Which of 11 crystals of space group R3c has a shear modulus of 68.25 GPa, to within 3.00 GPa? The shear modulus is obtained candidate by candidate from PET-OMAD-S calculations in UPET.

Values of mean nearest-neighbour distance for the candidates, obtained in earlier calculations, are collected in the table below.

\begin{tabular}{lr}
\hline
candidate & mean nearest-neighbour distance (Å) \\
\hline
Zr3PC & 2.345 \\
LiOsO3 & 1.929 \\
In3SbS3 & 2.625 \\
Zr3CN & 2.265 \\
GaInO3 & 1.979 \\
AlGaSe3 & 2.523 \\
AlBiO3 & 1.973 \\
AlGaS3 & 2.375 \\
LiSbS3 & 2.488 \\
GaInS3 & 2.415 \\
AlGaO3 & 1.886 \\
\hline
\end{tabular}

In earlier work on crystals of space group R3c, crystals with a larger mean nearest-neighbour distance were mostly found to have a lower shear modulus. The search uses this tendency to select candidates.

For the first candidate, AlGaSe3, the calculation gives 29.48 GPa. Since the result is too low, Zr3CN is chosen next for its smaller mean nearest-neighbour distance (2.265 Å). Its calculation yields 98.86 GPa. A straight line through the last two results places the target at a mean nearest-neighbour distance of about 2.379 Å. Of the remaining candidates, AlGaS3 comes closest (2.375 Å) and gives 41.44 GPa. A linear estimate from the last two results puts the target near a mean nearest-neighbour distance of 2.324 Å. The nearest remaining candidate is Zr3PC, at 2.345 Å, which yields 68.82 GPa. This crystal thus meets the target of 68.25 GPa within the tolerance and ends the search after four runs.